Which of 14 crystals that contain rhodium has a density of states near the Fermi level of 0.34 states/eV per atom, within 0.02 states/eV per atom? The density of states near the Fermi level is calculated for one candidate at a time with PBEsol in CP2K. Before these calculations, the structures were relaxed with r2SCAN. For each candidate, the mean atomic mass is known in advance, as listed below.

| candidate | mean atomic mass (u) |
|---|---|
| Al6Cu2Rh (P2/m) | 43.54 |
| RhPb (P6/mmm) | 155.06 |
| Al4CoPtRh2 (P4/mmm) | 70.97 |
| TaRh6Mo (P-6m2) | 111.80 |
| Al3Rh (P6_3/mmc) | 45.96 |
| In6Rh (P4/mmm) | 113.12 |
| HfRhGe (P-62m) | 118.01 |
| HfRh3 (Cu3Au type) | 121.81 |
| BaRh2As2 (I4/mmm) | 98.60 |
| Al3NiCuRh (Amm2) | 51.02 |
| NbRh (P4/mmm) | 97.91 |
| LaRh2B2C (I4/mmm) | 63.06 |
| Al4CuRh5 (P4/mmm) | 68.60 |
| RhGe (Pnma) | 87.77 |

Earlier work on crystals that contain rhodium shows a common tendency. Those with the higher mean atomic mass mostly also have the higher density of states near the Fermi level. The next candidate is chosen with this in mind.

The first candidate is In6Rh. Its density of states near the Fermi level comes out as 0.48 states/eV per atom. This is too high, so a crystal with a lower mean atomic mass comes next. It is NbRh, with a mean atomic mass of 97.91 u, and it gives 0.81 states/eV per atom. With NbRh, the search moves away from the target. The mean atomic mass clearly does not account for everything. We proceed nonetheless. The next candidate, Al6Cu2Rh, has a lower mean atomic mass of 43.54 u, since the last result was too high. It gives 0.32 states/eV per atom. The result falls within the tolerance around the target. This crystal is therefore the one looked for, found after three runs.